**Finding the strain along [1-100] under uniaxial stress that gives ZnS (P6_3mc) a chosen minimum direct gap**

We want to know at which strain along [1-100] under uniaxial stress the minimum direct gap of ZnS (P6_3mc) comes to 2.036 eV, allowing a deviation of 0.005 eV. Calculations with PBEsol in Quantum ESPRESSO 7.5 give the answer. You may choose only among -3, -2, -1 and 0 %, since no other settings can be run.

The search begins with a run at 0 %, which gives 2.128 eV. The first run was made at an extreme setting, and the result was above the target. This leaves settings on one side only. We therefore try −2 % next and obtain 2.071 eV. If we draw a straight line through the last two results, it meets the target at roughly −3.2 %. We use the closest setting, −3 %, and obtain 2.038 eV. This meets the tolerance, and the search finishes.